We want to know at which biaxial strain in the (001) plane the strain normal to the plane of CaH2CClO3 (C2/m) comes to 0.9 %, allowing a deviation of 0.2 %. Calculations with PET-MAD-S 1.6 in UPET give the answer. You may choose only among -2, -1, +1 and +2 %, since no other settings can be run.

We start at +1 %. This gives −0.6 %. At this point the value is too low. It is known that a crystal that is stretched in a plane usually gets thinner across it, so the search moves to −2 %. The result there is 1.7 %. Following a straight line through the last two points, the target should lie near −1.0 %. So the next run is at −1 %, the closest setting, and gives 0.8 %. Since this is close enough to 0.9 %, the search is complete.